The question here is at which strain along [110] under uniaxial stress the transverse strain of Ge3N4 (I-43d) reaches 0.34 %, within 0.07 %. We answer it with MACE-MPA-0 calculations in MACE. The calculations are restricted to the following settings: -2.4, -1.2, +1.2 and +2.4 %.

Starting at +2.4 %, we obtain -0.63 %. Because a crystal that is stretched in one direction usually shrinks across it, a result that is too low tells us which side of the range to try next. We therefore choose +1.2 % and obtain -0.32 %. From a straight line through the latest two values, the target falls at roughly -1.4 %. Running the nearest setting, -1.2 %, gives 0.34 %. The result is close enough to the target of 0.34 %, and the search stops after three runs.

The table below lists all runs described above, in the order in which they were made.

\begin{tabular}{lr}
\hline
strain (\%) & transverse strain (\%) \\
\hline
2.4 & -0.63 \\
1.2 & -0.32 \\
-1.2 & 0.34 \\
\hline
\end{tabular}